The minimum direct gap of Si7SnC8 (P3m1) should come to 2.59 eV (tolerance 0.01 eV). The shear strain between [0001] and [1-100] is varied, and each setting is calculated with GFN1-xTB in tblite. We can set up runs at 0, +1.5, +3 and +4.5 % and at no other setting.

Run 1, at 0 %, yields 2.74 eV.

With the first run at the end of the range and the result too high, the search can only go one way. +3 % comes next and gives 2.65 eV.

The last two runs, joined by a straight line, put the target near +5.0 %. Next is +4.5 %, the nearest available, with 2.59 eV.

That is within the tolerance of the target, so the search stops here.